# Finding a crystal with a target electron affinity among films with (10-10) faces

Suppose we need an electron affinity of 4.09 eV, within 0.07 eV, and have 12 films with (10-10) faces to choose from. Using HSE06 in VASP 6.6.1, we calculate the electron affinity of one candidate after another. The structures used here come from an earlier relaxation with PBEsol, a different method. Earlier calculations give the band gap of each candidate:

| candidate | crystal structure | film | band gap (eV) |
|---|---|---|---|
| AlN(10-10) | wurtzite | 8.1 Å | 3.7 |
| MgZnSe2(10-10) | P6_3mc | 10.6 Å | 2.5 |
| CuI(10-10) | wurtzite | 14.5 Å | 2.9 |
| ZnSe(10-10) | – | 10 Å, Se at the surface | 2.8 |
| ZnTe(10-10) | – | 7 Å, Te at the surface | 2.7 |
| Cd3Se2S(10-10) | – | 11 Å, S at the surface | 2.2 |
| Zn3Se2O(10-10) | – | 10 Å, O at the surface | 2.2 |
| Ge(10-10) | P6_3/mmc | 13.9 Å, H-capped | 1.2 |
| Cd4Se3S(10-10) | – | 15 Å, S at the surface | 2.1 |
| SiGe5C6(10-10) | P31m | 4.8 Å | 0.6 |
| SnC(10-10) | wurtzite | 9.2 Å, H-capped | 2.9 |
| Sn3Se2S(10-10) | P-3m1 | 10.8 Å | 0.5 |

We can use a trend from earlier results: in films with (10-10) faces, a larger band gap usually comes with a smaller electron affinity.

1. Candidate one is ZnTe(10-10), and its electron affinity is 3.02 eV.
2. That is too low, so the next crystal should have a smaller band gap: Ge(10-10), with 1.2 eV. It gives 3.45 eV.
3. Since the value is too low, the next candidate has a smaller band gap: Sn3Se2S(10-10) with 0.5 eV, giving 4.11 eV.

So this is the crystal we wanted, found after three runs.